## A crystal among point defects in crystals that contain aluminium with the target maximum gap near the Fermi level

To find which of 10 point defects in crystals that contain aluminium has a maximum gap near the Fermi level within 0.10 eV of 1.44 eV, I calculated the candidates in turn with PBEsol, using VASP.

Earlier calculations give the distance to the site's neighbours for each candidate, as follows:

```
candidate    crystal structure                                                                 defect  mean distance to neighbours (Å)
ScAl3O6                  P-3m1                                                               16.7% Sn                             2.23
AlGaAsP                   P3m1                                             In-doped, cell of 32 atoms                             2.54
Al2GaAs2P                 P3m1                                             Ge-doped, cell of 24 atoms                             2.45
YAlO3                      R32                                             Zr-doped, cell of 40 atoms                             2.16
Sc2AlInN4                 Pmm2                                             Ga-doped, cell of 32 atoms                             2.23
AlGa3P4                  P-4m2                                                               8.33% Zn                             2.34
LiAlO2                    R-3m  Si-doped, −0.75% biaxial strain in the (0001) plane, cell of 28 atoms                             1.95
Al3Ga3Sb2P4               Pmm2                                                               8.33% Ge                             2.53
AlBiO3                     R3c                                                               12.5% Sn                             2.04
Al5InN6                     Cm                                             Ga-doped, cell of 24 atoms                             1.98
```

Earlier results for point defects in crystals that contain aluminium show that those with a larger distance to the site's neighbours mostly have a smaller maximum gap near the Fermi level, so I used that to guide my choice.

I began with Ge-doped Al2GaAs2P and found a maximum gap near the Fermi level of 0.90 eV. As the last result was too low, the search moved to a smaller distance to the site's neighbours and took ScAl3O6 with 16.7% Sn (2.23 Å), giving 1.68 eV. A straight line through the last two results puts the target at a distance to the site's neighbours of about 2.30 Å. Of the crystals left, AlGa3P4 with 8.33% Zn comes nearest (2.34 Å), and it gave 1.37 eV. So this one fits, and I did not need to look further.